Here it is shown how the pressure can be found at which the density of states near the Fermi level of LiCu4As2P (P4/mmm) equals 0.282 states/eV per atom to within 0.008 states/eV per atom. Each run is a calculation with PBE in GPAW 26.7.0. The crystal structures used here had been relaxed beforehand with a different method, PBEsol. Calculations can be run only at the following settings: 0, 4, 8, 12 and 16 GPa.

The first run is made at 0 GPa, and a value of 0.501 states/eV per atom is obtained.
The first run was made at an end of the range, and the value obtained was too high. Only the settings on one side therefore remain, so 8 GPa is tried next. It gives 0.330 states/eV per atom.
A linear estimate from the last two runs puts the target at about 10.2 GPa. Since the nearest setting that can be used is 12 GPa, the next run is made there. It gives 0.299 states/eV per atom.
A straight line through the last two runs reaches the target at about 14.2 GPa. The nearest setting available is 16 GPa, where 0.278 states/eV per atom is obtained.
The difference from the target, 0.282 states/eV per atom, is now within the tolerance, so the search can be ended.